The target is a band gap of 1.52 eV, within 0.06 eV, among 11 crystals that contain zinc. Each candidate is calculated separately with r2SCAN in VASP. Before these calculations, all structures had been relaxed with PBEsol. The mean atomic mass of each candidate is already known:

```
candidate    structure  mean atomic mass (u)
ZnO          rock salt                    41
VZn3        Cu3Au type                    62
SrCa3Zn2N4        Amm2                    39
Lu2ZnO4         I4/mmm                    68
Zn2In2O5      P6_3/mmc                    49
Zn2CuAs2O8         P-1                    36
MgZn5O6             Cm                    37
MnZnTe2          P-3m1                    94
YTaZnRe          F-43m                   130
Mg5ZnS6           Cmmm                    32
Li2ZnPt         P4/mmm                    69
```

Among crystals that contain zinc, a higher mean atomic mass mostly goes with lower values of band gap, according to earlier results. The search uses this.

For MgZn5O6, the first candidate, the band gap is 1.60 eV. This is above the target. A candidate with a higher mean atomic mass should help, and ZnO has one, at 41 u. Its result is 1.55 eV. This is the crystal that was looked for, and the search ends.